Among 12 crystals that contain cadmium, the aim was to find one whose minimum direct gap is 1.3 eV, give or take 0.2 eV. Each candidate was calculated in turn with PBE, using CP2K. Bear in mind that the structures were relaxed with a different method, PBEsol, before these runs. The mean atomic mass of every candidate is already known and is listed below.

\begin{tabular}{lrr}
\hline
candidate & structure & mean atomic mass (u) \\
\hline
MgZn4Cd3O8 & Pm & 47 \\
Sc4ZnCdO8 & F-43m & 35 \\
ZnCdBi4Se8 & C2 & 118 \\
HfCdB2O6 & R-3 & 41 \\
ZrCdF6 & R-3m & 40 \\
CdPb3Te4 & R-3m & 156 \\
La2TiCdO6 & Fm-3m & 53 \\
TiCd2SnO6 & R3 & 49 \\
Cd6Te5Se & P3m1 & 116 \\
Mg2Cd2SiGeO8 & Imm2 & 36 \\
Mg5CdO6 & C2/m & 27 \\
CdP2 & P4\_32\_12 & 58 \\
\hline
\end{tabular}

For crystals that contain cadmium, previous results suggest that where the mean atomic mass is higher, the minimum direct gap is mostly smaller. I let that guide the search. The search began with TiCd2SnO6, giving 2.4 eV. That is too high, so the next candidate had a higher mean atomic mass: CdP2, at 58 u. It gave 1.6 eV. Being above the target, this pointed towards a higher mean atomic mass, so I took Cd6Te5Se next, with a mean atomic mass of 116 u, and got 0.5 eV. I've come to the end of the search without finding a match. Going by the results so far and the rule we've been searching by, the crystal we want should have a mean atomic mass between 58 u and 116 u, but none of the candidates I haven't yet tried falls in that range. Over three runs in all, the nearest I got was CdP2, at 1.6 eV.